The density of CaO (rock salt) as a function of the pressure

We look for the pressure that brings the density of CaO (rock salt) to 3.40 g/cm³, with a tolerance of 0.02 g/cm³. The calculations use PBE+D3(BJ) as implemented in VASP 6.6.1. Runs are only possible at the following settings: 0, 5, 10, 15 and 20 GPa.

Our first run is at 10 GPa and gives 3.67 g/cm³. So far the value is too high. Since pressure raises the density, the next run moves to the side that this points to, with 5 GPa, and gives 3.54 g/cm³. From a linear estimate based on the last two runs, the target lies at about -0.4 GPa. Running at 0 GPa, the nearest available setting, yields 3.40 g/cm³. That is within the tolerance, so the search stops here.